### Finding a crystal with a set band gap among crystals that contain lead

Target: a band gap of 0.77 eV, within 0.04 eV. Candidates: 8 crystals that contain lead. Each is calculated in turn with PBE+D3(BJ) in ABINIT. Before these calculations, all structures were relaxed with PBEsol. The mean atomic mass is available for all candidates. The table shows it.

| candidate | mean atomic mass (u) |
|---|---|
| Cs2SnPbI4Br2 (Pmmm) | 125.91 |
| K2SnPbO3 (C2) | 64.59 |
| Li8PbO6 (R-3) | 23.91 |
| Cs2SnPbBr6 (P4/mmm) | 107.12 |
| Cs2SnPbI6 (P4/m) | 135.31 |
| Si5PbN8 (Pm) | 32.83 |
| SiPbC2 (R3m) | 64.83 |
| Si2PbN4 (Cc) | 45.63 |

Guide for the search: earlier results for crystals that contain lead. In these, the band gap is mostly smaller where the mean atomic mass is higher. The search starts with Si5PbN8. The calculated band gap is 1.63 eV. Too high. The next pick is Cs2SnPbBr6, whose mean atomic mass is higher, at 107.12 u. It gives 0.76 eV. The tolerance is met. This crystal is the result of the search.